Dependence of the volume per atom of LaIr3Si2 (P6/mmm) on biaxial strain in the (0001) plane

The search determines the biaxial strain in the (0001) plane at which the volume per atom of LaIr3Si2 (P6/mmm) reaches 16.639 Å³ to within 0.030 Å³, using PBE calculations in VASP 6.6.1. The computed data cover only the settings -3, -2, -1 and 0 %.

At -3 % the result is 16.409 Å³. It is known that stretching a crystal usually gives it more volume. As the value obtained so far is too low, -1 % is chosen next and yields 16.841 Å³.

A straight line through the last two runs reaches the target at about -1.9 %, and the nearest available setting, -2 %, gives 16.626 Å³. The result matches the target of 16.639 Å³ within the tolerance, so the search ends after three runs.